### Matching a required maximum zone-centre phonon frequency without LO shift within a set of crystals that contain nitrogen

One candidate at a time, optPBE-vdW calculations in VASP give the maximum zone-centre phonon frequency without LO shift of 10 crystals that contain nitrogen, until one reaches 684 cm⁻¹ within 30 cm⁻¹. Earlier calculations provide the mean nearest-neighbour distance for the candidates as follows.

| candidate | mean nearest-neighbour distance (Å) |
|---|---|
| BN (wurtzite) | 1.571 |
| SiBPN4 (R3) | 1.502 |
| Zn2GaPN4 (I-4) | 1.806 |
| Au2C2SN2O (Pm) | 1.464 |
| CdGeN2 (R-3m) | 1.893 |
| ZnAlSeN (R3m) | 2.118 |
| ZrHfN2 (P6_3/mmc) | 2.264 |
| HfNbN2 (P6_3/mmc) | 2.246 |
| ZrN (rock salt) | 2.305 |
| Mg2TaN3 (C2/m) | 2.146 |

In crystals that contain nitrogen, the maximum zone-centre phonon frequency without LO shift is mostly lower when the mean nearest-neighbour distance is larger, as earlier results show. The search uses this trend to pick candidates.

First calculated is ZrHfN2. Its maximum zone-centre phonon frequency without LO shift comes out as 570 cm⁻¹. With the value too low, HfNbN2 follows, with a smaller mean nearest-neighbour distance of 2.246 Å. It yields 518 cm⁻¹. For HfNbN2, the result moved the wrong way. The mean nearest-neighbour distance is therefore not the only factor, and the search continues. Since the value is below the target, a crystal with a smaller mean nearest-neighbour distance is chosen next. This is Mg2TaN3, at 2.146 Å, and it gives 699 cm⁻¹. With this value inside the tolerance, the crystal is the one sought, and the workflow finishes after three runs.